Searching among crystals of 5 elements for a wanted effective electron mass

The task is to find, among 11 crystals of 5 elements, a crystal with an effective electron mass of 1.5 mₑ, give or take 0.1 mₑ. Calculations with PBEsol, carried out in VASP 6.6.1, are made for one candidate after another. Earlier calculations give the band gap of each candidate, and these values are listed in the table below.

| candidate | band gap (eV) |
|---|---|
| KLaZrSnO6 (P-42_1m) | 2.889 |
| Zn2Cd2Te2SeS (P3m1) | 0.601 |
| Al2GaInAs3P (Pm) | 1.006 |
| CsKInAgCl6 (P4_2/mmc) | 0.762 |
| K3Ba2NaSn2O8 (P1) | 1.559 |
| Li4Ge3SnN4O4 (P1) | 2.749 |
| KBaTiNbO6 (F-43m) | 1.619 |
| KCd2BO3F2 (R32) | 2.200 |
| Zr2Hf2Si3GeO16 (P-4m2) | 4.708 |
| Zn2Cd2Te2SeS (Amm2) | 0.452 |
| ScAlGa4In2Se12 (P1) | 0.611 |

Since earlier results for crystals of 5 elements show that a larger band gap mostly goes with a larger effective electron mass, the band gap of each candidate serves as a guide in choosing which one to try.

The search begins with ScAlGa4In2Se12, which yields 0.2 mₑ.

The result falls short of the target. We therefore choose KLaZrSnO6, with its larger band gap of 2.889 eV, and the calculation gives 0.4 mₑ.

Because the last value is too low, the next candidate should have a larger band gap. Zr2Hf2Si3GeO16, at 4.708 eV, is chosen and yields 1.5 mₑ.

This is within the tolerance around the target of 1.5 mₑ, so the crystal sought has been found.